For Tl9Sb2AsS9 (P3m1), the biaxial strain in the (11-20) plane is sought at which the minimum direct gap equals 1.686 eV, with a tolerance of 0.006 eV. The values are obtained from calculations with RPBE in GPAW 26.7.0. The atomic positions and cell shapes were taken from earlier relaxations carried out with PBE. Only the settings 0, +1, +2 and +3 % are accessible to calculation.

At 0 %, the first run produces a value of 1.607 eV. Because the initial run employed an extreme setting and its result fell short of the target, the search can continue in one direction only. The setting +2 % is taken next and yields 1.688 eV. The value falls within the accepted tolerance, which brings the search to an end after two runs.